The task is to find which of 12 crystals that contain aluminium comes to a band gap of 6.41 eV, allowing 0.30 eV. The candidates are calculated with revTPSS in VASP 6.6.1, one at a time. The table below lists the mean nearest-neighbour distance of each candidate, taken from earlier calculations.

\begin{tabular}{lrr}
\hline
candidate & structure & mean nearest-neighbour distance (Å) \\
\hline
BaAl2 & cubic Laves & 3.15 \\
Sc3AlN4 & C2/m & 2.17 \\
Mo2AlC & P6\_3/mmc & 2.28 \\
Al2O3 & R3m & 1.87 \\
AlIn2N3 & I-4m2 & 2.05 \\
TaAl6Cu2Mo2 & Cm & 2.60 \\
Al3Ru2W3 & Pmm2 & 2.62 \\
Al2In2AsP3 & Amm2 & 2.44 \\
AlF3 & R-3c & 1.81 \\
BaAl2SnO6 & P4/mmm & 2.01 \\
AlGaF6 & R-3 & 1.83 \\
GaAlN2 & P3m1 & 1.92 \\
\hline
\end{tabular}

For crystals that contain aluminium, previous calculations suggest that a larger mean nearest-neighbour distance usually goes together with a smaller value of the band gap. The search made use of this trend.

1. The first calculation is for BaAl2SnO6 and gives 0.00 eV.
2. The result lies below the target, so AlF3 is tried next, as its mean nearest-neighbour distance is smaller (1.81 Å). It gives 8.16 eV.
3. This is too high, so the next candidate has a larger mean nearest-neighbour distance: Al2O3, with 1.87 Å. It gives 4.11 eV.
4. The value is too low. The next choice is therefore AlGaF6, which has a smaller mean nearest-neighbour distance of 1.83 Å, and its result is 6.41 eV.

This matches the target of 6.41 eV within the tolerance, so the search among the crystals ends here.